The biaxial strain in the (0001) plane at which the volume per atom of Al2AsP (R3m) reaches 21.88 Å³ within 0.05 Å³ is sought. It is determined by PBE calculations with VASP 6.6.1. Runs are restricted to -1.5, -0.75, 0, +0.75 and +1.5 %, and no other settings can be used.

The calculation at +0.75 % yields 22.41 Å³.

It is known that stretching a crystal usually gives it more volume. With the current value too high, 0 % was therefore chosen next, and 22.16 Å³ was obtained.

From a straight line through the last two results, the target is expected at about -0.84 %. The run at -0.75 %, the nearest possible, gives 21.91 Å³.

The target is met at -0.75 % with 21.91 Å³. In all, three runs were made.